Which of 12 films that contain aluminium has an electron affinity of 3.467 eV, within 0.060 eV? To find out, we run PW91 calculations in GPAW, one candidate per run. These calculations start from structures relaxed earlier with another method, namely PBEsol. Earlier calculations have the band gap for all the candidates, listed below.

| candidate | crystal structure | film | band gap (eV) |
|---|---|---|---|
| AlGaInAs3(100) | – | 8 Å, As at the surface | 1.0 |
| Al2Ga2In2Sb3As3(100) | – | 8 Å, Sb at the surface | 0.4 |
| AlGaO3(0001) | R-3 | 17.7 Å | 3.8 |
| GaAlAs2(11-20) | R3m | 6.0 Å | 0.3 |
| GaAlP2(010) | Pmc2_1 | 20.0 Å | 1.6 |
| AlInP2(11-20) | P3m1 | 18.0 Å | 1.3 |
| ScAlGaN3(110) | I4mm | 4.3 Å | 1.3 |
| Al2SbP(11-20) | R3m | 8.2 Å | 0.9 |
| Al3GaSb3P(010) | Cm | 10.6 Å | 0.6 |
| Al2Ga2In2As3P3(100) | – | 8 Å, P at the surface | 1.1 |
| Al2Ga3InSb6(10-10) | P31m | 6.6 Å | 0.6 |
| Al5GaN6(10-10) | P31m | 14.1 Å | 3.0 |

Here is what guides the choice: among films that contain aluminium, a larger band gap mostly goes with a smaller electron affinity, going by earlier results.

Starting with Al3GaSb3P(010), we get an electron affinity of 4.212 eV.

That is too high, so a crystal with a larger band gap comes next: GaAlP2(010), with a band gap of 1.6 eV. It gives 3.834 eV.

A straight line through the last two results puts the target at a band gap of about 2.6 eV. Of the candidates left, Al5GaN6(10-10) is nearest, at 3.0 eV, and gives 2.898 eV.

Between 1.6 eV and 3.0 eV: that's the band gap the wanted crystal should have, judging by the results and the rule we followed. Unfortunately, none of the untried candidates has a band gap in that interval, so there's nothing left to pick. Of the three runs we made, the one that got nearest was for GaAlP2(010), at 3.834 eV.